## Share of Co replaced by Cu as a means of setting the lattice parameter a of Co (fcc)

This study identifies, by calculation, the share of Co replaced by Cu required for the lattice parameter a of Co (fcc) to equal 3.53 Å within 0.01 Å. All runs use PBE as implemented in GPAW 26.7.0. The search is restricted to the discrete settings 0, 25, 75 and 100 %.

The search begins at 25 %, where the value is 3.56 Å. The value so far is above the target. To establish the direction of change, a second run is made at 100 %, returning 3.64 Å. The last step went the wrong way, so 0 %, on the other side, is tried next, returning 3.53 Å. As this matches 3.53 Å within the tolerance, the procedure is complete after three runs.

The table below collects every run reported here, in the sequence in which it was performed.

```
share replaced (%)  a (Å)
25                   3.56
100                  3.64
0                    3.53
```